The question is at which pressure the density of Hf4Ta3 (Imm2) reaches 15.49 g/cm³, within 0.06 g/cm³. This can be answered with calculations using AM05 in SIESTA. Of all the settings one might want, only 0, 3, 6 and 12 GPa can actually be computed.

The first run, at 0 GPa, gives 15.09 g/cm³. So far the result is too low, and because pressure raises the density, the search moves to 3 GPa. That run gives 15.38 g/cm³. The result moved toward the target but did not reach it. A run further along, at 6 GPa, gives 15.67 g/cm³. The search ends without a match. Settings 3 GPa and 6 GPa are neighbours, and their results bracket 15.49 g/cm³, yet both fall outside the tolerance. Of the two, 3 GPa comes closest at 15.38 g/cm³. Interpolating linearly between them puts the target at roughly 4.1 GPa.

Below is a summary of the runs discussed so far, listed in the order they were done.

\begin{tabular}{lr}
\hline
pressure (GPa) & density (g/cm³) \\
\hline
0 & 15.09 \\
3 & 15.38 \\
6 & 15.67 \\
\hline
\end{tabular}